Screening crystals of three elements by density

Goal: among 8 crystals of three elements, one with a density of 6.372 g/cm³, within 0.100 g/cm³. The density is calculated per candidate with PBE in ABINIT. Each candidate's mean atomic mass is already available. The table lists it.

```
candidate         structure  mean atomic mass (u)
GeSnO4              P-42_1m                 42.56
SrHfO3                 Imma                 62.82
Si3Ge2C5               P3m1                 28.96
Hf3NbB8              P6/mmm                 59.57
LiBiO3                 C2/c                 52.78
AlIn2P3                P3m1                 58.26
MgCrO3     cubic perovskite                 24.86
CaMg3F8               Pm-3m                 22.08
```

Among crystals of three elements, a higher mean atomic mass has mostly gone with a higher density in earlier results. The search uses this to choose candidates.

First we calculate CaMg3F8: the density is 3.235 g/cm³. We need a higher value and therefore a higher mean atomic mass. The next candidate, GeSnO4 (42.56 u), yields 6.347 g/cm³. This is the crystal the search was looking for.